### Tuning the volume per atom of Sn (I4_1/amd) by strain along [001] under uniaxial stress

For Sn (I4_1/amd), we look for the strain along [001] under uniaxial stress that brings the volume per atom to 27.49 Å³, allowing a tolerance of 0.02 Å³. Each run is a calculation with r2SCAN in VASP 6.6.1. We should keep in mind that runs can only be made at the following settings: -1.2, 0, +1.2 and +2.4 %.

We begin at +1.2 % and obtain 27.78 Å³.

The value so far is too high. Since stretching a crystal usually gives it more volume, the next setting should lie on the side this indicates, and so we take 0 %, which gives 27.61 Å³.

Treating the last two runs as lying on a straight line, the target falls at about −0.8 %. At −1.2 %, the nearest available setting, we find 27.50 Å³.

This result is within the tolerance, so the search is finished.